In this exercise we look for the share of Th replaced by Hf at which ThPd3 (P6_3/mmc) has a volume per atom of 16.22 Å³, within 0.10 Å³. The calculations are done with MACE-MPA-0 in MACE. In this exercise the calculations can be carried out only at the settings 0, 25, 50, 75 and 100 %, so the answer must be chosen from among these values.

We begin at 25 % and obtain 18.06 Å³. Because the value is too high and one point fixes no direction, we take a second point at 0 %, where we find 18.71 Å³.

Drawing a straight line through the last two results, we expect the target near 96 %. We therefore run at 100 %, the closest setting available, and obtain 16.18 Å³. This falls within the tolerance, and with it the search ends after three runs in all.